## Setting the volume per atom of ZrHfO4 (Pc) by means of strain along [010] under uniaxial stress

At which strain along [010] under uniaxial stress does the volume per atom of ZrHfO4 (Pc) come to 11.553 Å³, within 0.010 Å³? The search answers this with PBE calculations in GPAW. Calculations are available only at -2, -1, 0, +1 and +2 %.

The search starts at 0 %. The result is 11.455 Å³. A result that is too low calls for a change of setting. The change is chosen because stretching a crystal usually gives it more volume. +2 % is taken next. It yields 11.555 Å³. This value is close enough to the target. The search is complete.